Locating the share of Ge replaced by Si that sets the density of GeSn (Imm2)

The aim was to find the share of Ge replaced by Si that brings the density of GeSn (Imm2) to 4.884 g/cm³, within 0.050 g/cm³. The calculations used PET-OMat-S in UPET. No setting other than 0, 25, 50, 75 and 100 % is accessible to the calculations.

A first calculation at 100 % yielded 4.388 g/cm³. At the end of the range, the first run fell short of the target. This leaves only settings on one side as candidates. We therefore turn to 50 %. It gives 4.850 g/cm³. This lies within the tolerance of the target value. No further runs are needed.